**Searching crystals of space group C2/m for a target maximum zone-centre phonon frequency without LO shift**

The aim is to find, among 12 crystals of space group C2/m, one with a maximum zone-centre phonon frequency without LO shift of 917 cm⁻¹, within 20 cm⁻¹. Candidates are calculated one by one with PBEsol in Quantum ESPRESSO. The mean nearest-neighbour distance of every candidate is known from earlier calculations:

```
candidate,mean nearest-neighbour distance (Å)
NaN3,1.507
Y2ScInN4,2.329
Li2CdGeO4,1.979
Mg2ZnCdSe4,2.693
In2Si2O7,1.721
V2ZnO6,1.743
Mg3ZnO4,2.105
AlInO3,1.842
Sc2Ti2O7,1.869
MgV2O6,1.736
In2Ge2O7,1.822
ScInCu2O4,1.898
```

The choice draws on earlier results for crystals of space group C2/m: there, a larger mean nearest-neighbour distance usually comes with a lower maximum zone-centre phonon frequency without LO shift.

The first run, on AlInO3, yields 779 cm⁻¹. Since the result lies below the target, MgV2O6 comes next, with a smaller mean nearest-neighbour distance of 1.736 Å. Its value is 1005 cm⁻¹. By a linear estimate from the last two results, the target lies near a mean nearest-neighbour distance of 1.777 Å. The closest candidate left is V2ZnO6 (1.743 Å), which yields 916 cm⁻¹. This crystal is the one sought, and the search ends.